The task is to pick out, from 16 films that contain tantalum, a crystal whose density of states near the Fermi level is 0.652 states/eV per atom within 0.020 states/eV per atom. Candidates are run one after another with PBE in VASP. Table of mean nearest-neighbour distances for the candidates, taken from earlier calculations:

```
candidate       crystal structure                     film  mean nearest-neighbour distance (Å)
Ta2AsP(010)                  Imm2                    8.6 Å                                 2.53
Ta2VC3(10-10)               P-3m1                    5.4 Å                                 2.00
TaNbVC3(010)                 Imm2                    8.8 Å                                 2.09
TaMo(110)                       –   9 Å, Ta at the surface                                 2.73
TaWMo2(010)                     –    9 Å, W at the surface                                 2.72
HfTa2C3(10-10)              P-3m1                   11.1 Å                                 2.12
Ti2TaN3(110)                    –   9 Å, Ta at the surface                                 2.10
ZrTaSi4(001)                    –   9 Å, Zr at the surface                                 2.58
TaAl3(100)                 I4/mmm                    5.8 Å                                 2.72
TaNb2Mo(010)                    –   9 Å, Ta at the surface                                 2.78
Ta2N(10-10)             CdI2 type                    8.1 Å                                 2.12
TaNi2(110)                      –  11 Å, Ni at the surface                                 2.53
Ta2NbC3(001)                 Immm                   14.3 Å                                 2.19
TaVO4(100)                   Cmmm                   13.2 Å                                 1.93
Ta2Mo(001)                   Fmmm                   13.6 Å                                 2.70
TaV(100)                     Cmmm                    9.7 Å                                 2.63
```

In earlier results for films that contain tantalum, a higher density of states near the Fermi level was mostly found together with a larger mean nearest-neighbour distance. This steers the choice.

1. The first crystal calculated is Ta2Mo(001), giving 0.984 states/eV per atom.
2. Too high, so next a crystal with a smaller mean nearest-neighbour distance: Ta2NbC3(001) (mean nearest-neighbour distance 2.19 Å), which gives 0.425 states/eV per atom.
3. That is below the target. Moved to a larger mean nearest-neighbour distance with Ta2AsP(010), at 2.53 Å. Result: 0.661 states/eV per atom.

This is the crystal sought (target 0.652 states/eV per atom). Search stopped after three runs.